### Matching a wanted band gap within films that contain gallium

The aim here is to find, among 11 films that contain gallium, one with a band gap of 1.49 eV to within 0.06 eV. Each candidate gets its own PBE calculation in VASP, one after the other.

Here is the mean nearest-neighbour distance of every candidate, as found in earlier calculations.

| candidate | crystal structure | film | mean nearest-neighbour distance (Å) |
|---|---|---|---|
| Ti3AlGaSn(001) | – | 14 Å, Sn at the surface | 2.76 |
| Al2Ga(001) | – | 9 Å, Al at the surface | 2.84 |
| Ga2BiP(11-20) | R3m | 4.2 Å | 2.44 |
| Ga2SbAs(11-20) | R3m | 4.2 Å | 2.50 |
| Al3Ga2SbAs4(11-20) | R3m | 6.2 Å | 2.49 |
| Ga3AlN4(11-20) | P3m1 | 8.0 Å | 1.89 |
| Ga3SbAsP(100) | Imm2 | 8.2 Å | 2.46 |
| AlGa2Sb2As(100) | Imm2 | 4.3 Å | 2.55 |
| GaInSb2(11-20) | P3m1 | 4.5 Å | 2.69 |
| GaN(10-10) | wurtzite | 11.2 Å | 1.91 |
| Al4GaAsP4(010) | Cm | 7.9 Å | 2.36 |

In earlier results for films that contain gallium, those with a larger mean nearest-neighbour distance have tended to show a smaller band gap, and we use that to choose the next candidate.

First up is AlGa2Sb2As(100), with a band gap of 0.81 eV. Since we fell short, the next candidate is Al4GaAsP4(010), whose mean nearest-neighbour distance is smaller at 2.36 Å. It comes out at 1.33 eV. That is too low, so we moved to a crystal with a smaller mean nearest-neighbour distance: GaN(10-10), at 1.91 Å. It gives 1.45 eV. That matches the target of 1.49 eV, so this crystal is our answer and the search is done.